At what share of Pd replaced by Ag does the volume per atom of MgPdSb (half-Heusler) reach 21.50 Å³, to within 0.10 Å³? In this example we answer that question with PET-OMAD-S calculations in UPET 0.3.1. You cannot pick any setting you like, though. A run can be carried out at 0, 25, 50, 75 and 100 % only.

A first run at 75 % returns 22.00 Å³. Too high, then. One run alone does not show the direction, so we also run at 25 %, which gives 20.98 Å³. A linear estimate from the last two runs points to about 50 %. The nearest setting we can use is 50 %, and it gives 21.49 Å³. This is within the tolerance, so the search ends here.